For Cs2ZnSeSO6 (R-3m), which biaxial strain in the (0001) plane brings the minimum direct gap to 3.47 eV, within 0.02 eV? We calculate it with PBEsol, using VASP. Only -0.5, 0, +0.5 and +1 % are possible settings for a run here.

At 0 % the result is 3.71 eV.

That is too high. One run does not tell us which way to go, so we try +1 % next and get 3.46 eV.

That is inside the tolerance. No further runs are needed.

Between the runs, a setting of about +0.960 % would hit 3.47 eV exactly.